For GdRh3B (Pm-3m), the question is which strain along [001] under uniaxial stress gives a density of 10.56 g/cm³ within 0.01 g/cm³. Each run is a MACE-MPA-0 calculation in MACE. Calculations are available only at -3.6, -2.4, -1.2 and 0 %.

The search begins at 0 % with a result of 10.53 g/cm³.
The last result is too low. As stretching a crystal usually lowers its density, the next candidate is -1.2 %, whose run gives 10.58 g/cm³.
The search ends without a setting that satisfies the tolerance. The results for the neighbours -1.2 % and 0 % lie on either side of 10.56 g/cm³. The better of the two is -1.2 %, at 10.58 g/cm³. Linear interpolation between them suggests a setting of about -0.7 %.